Which of 13 films with (010) faces that contain selenium has an electron affinity of 4.67 eV, within 0.07 eV? The electron affinity is calculated with PBEsol in GPAW, one candidate at a time. For each candidate, the band gap from earlier calculations is given in the table below.

| candidate | crystal structure | film | band gap (eV) |
|---|---|---|---|
| Rb2CaHfSe4(010) | C2/m | 10.1 Å | 0.30 |
| Ru2Te3Se(010) | – | 13 Å, Se at the surface | 0.23 |
| Zn2Cd2TeSe3(010) | Cm | 6.3 Å | 1.80 |
| CdHg2Te2Se(010) | – | 14 Å, Se at the surface | 0.41 |
| Na3AlGeSe(010) | Ima2 | 6.9 Å | 0.59 |
| Ga2Se3(010) | – | 12 Å, Se at the surface | 1.27 |
| OsSbSe(010) | P2_1/c | 6.3 Å | 0.20 |
| Cd3TeSeS(010) | Cm | 4.3 Å | 2.00 |
| NaLiY2Se4(010) | C2/m | 8.1 Å | 1.98 |
| LiAsSe2(010) | Cc | 5.4 Å | 0.92 |
| Ag2Se(010) | Cmcm | 11.6 Å | 0.72 |
| AlAgSeS(010) | Cc | 4.1 Å | 2.53 |
| Mg2Cd3Te3Se2(010) | Cm | 8.9 Å | 1.83 |

The choice is guided by earlier results for films with (010) faces that contain selenium, in which the electron affinity is mostly smaller where the band gap is larger.

The first crystal calculated is Rb2CaHfSe4(010), with an electron affinity of 3.70 eV. Since the result is too low, a smaller band gap is required. The candidate OsSbSe(010) (0.20 eV) gives 4.60 eV. The target, 4.67 eV, is met by this crystal, which is therefore the one sought.